**Which of the crystals that contain hafnium reaches a target band gap**

The target is a band gap of 2.9 eV, with a tolerance of 0.1 eV. We compute candidates from 10 crystals that contain hafnium one after the other, using PBEsol in GPAW. The candidates and their known mean atomic mass are:

```
candidate            mean atomic mass (u)
Hf5VC4 (P-3m1)                         99
Zr3HfSe8 (Pm)                          90
HfTiGe2 (R-3m)                         93
Hf2MoN3 (P-3m1)                        82
Hf2SN2 (P6_3/mmc)                      83
HfWH2O6 (R-3)                          46
Zr2HfO6 (P-3m1)                        51
Sr3ZrHfSnO9 (Amm2)                     53
Ba2Zr3HfSn2O12 (Cm)                    58
Hf3Nb3C4 (P3m1)                        86
```

Among crystals that contain hafnium, a higher mean atomic mass has mostly gone together with a smaller band gap in earlier results, and the search makes use of this. We start with Hf2SN2. The calculation gives 0.8 eV. Since the result is too low, we go to a lower mean atomic mass: Ba2Zr3HfSn2O12, at 58 u, gives 2.8 eV. That is within the tolerance, so the search has found its crystal.